# ZnS (P6_3mc): choosing the biaxial strain in the (0001) plane to reach a given minimum direct gap

To find the biaxial strain in the (0001) plane that gives ZnS (P6_3mc) a minimum direct gap of 2.442 eV within 0.020 eV, I ran a series of r2SCAN calculations with VASP. I could run the calculations only at the following settings: -1.5, 0, +1.5 and +3 %.

A first run at 0 % resulted in 2.757 eV.
The value was too high. Since one run alone does not indicate the direction, a second run followed at +3 %, giving 2.453 eV.
Since this value lies within the tolerance, no further runs were needed, and the search took two runs in total.